## Setting the maximum zone-centre phonon frequency without LO shift of AlP (zinc blende) by adjusting the biaxial strain in the (110) plane

At which biaxial strain in the (110) plane does AlP (zinc blende) attain a maximum zone-centre phonon frequency without LO shift of 455.09 cm⁻¹ within 1.00 cm⁻¹? I address this question with LDA in CP2K 2026.2. I could only run calculations at -1.2, 0, +1.2 and +2.4 %, so the answer is restricted to these settings.

At +1.2 %, the first calculation yields 437.83 cm⁻¹. Since the result is too low and one run does not indicate the direction, I add a run at -1.2 %, which gives 455.51 cm⁻¹. The result agrees with 455.09 cm⁻¹ within the tolerance, which concluded the search. In total I made two runs. Interpolated between the runs, the exact value of 455.09 cm⁻¹ lies at about -1.14 %.